The minimum direct gap of In2TeS (Fmmm) depends on the biaxial strain in the (100) plane. Target: 0.239 eV, tolerance 0.005 eV. Each run is an r2SCAN calculation in VASP 6.6.1. Results can be obtained only for -1, 0, +1 and +2 %.

Start at 0 %. Result: 0.201 eV. Too low, and one point cannot show the trend. Second run at −1 %: 0.166 eV. The last two points, joined by a straight line, hit the target near +1.1 %. Next run: +1 %. Result: 0.237 eV. The target was 0.239 eV. This result is within the tolerance, so the search stops.